Which of 12 crystals of space group R-3m that contain indium has a Debye temperature of 271 K, within 20 K? We calculate the Debye temperature with PET-MAD-S 1.6 in UPET 0.3.1, one candidate at a time. Each candidate comes with a known mean atomic mass, shown in this table.

| candidate | mean atomic mass (u) |
|---|---|
| ScInTe2 | 103.7 |
| Sc2Al2InN5 | 32.9 |
| GaInSb2 | 107.0 |
| GaIn4N5 | 59.9 |
| Mg4AlIn3 | 58.6 |
| Sc3InN4 | 38.2 |
| MgIn | 69.6 |
| GaInBi2 | 150.6 |
| Sc2Ga2InN5 | 41.4 |
| InAgCl2 | 73.4 |
| In2TeS | 97.3 |
| Sc3In2N5 | 43.5 |

Earlier results for crystals of space group R-3m that contain indium show that those with a higher mean atomic mass mostly have a lower Debye temperature. We use this to guide the choice.

We start with GaInBi2. Its Debye temperature is 148 K. The value is too low, so we choose GaInSb2, which has a lower mean atomic mass of 107.0 u. The calculation gives 206 K. From a linear estimate based on the last two runs, the target should lie at a mean atomic mass near 58.1 u. The closest candidate left is Mg4AlIn3, with 58.6 u. Its result is 266 K. We are within the tolerance now, so the search stops here with this crystal after three runs.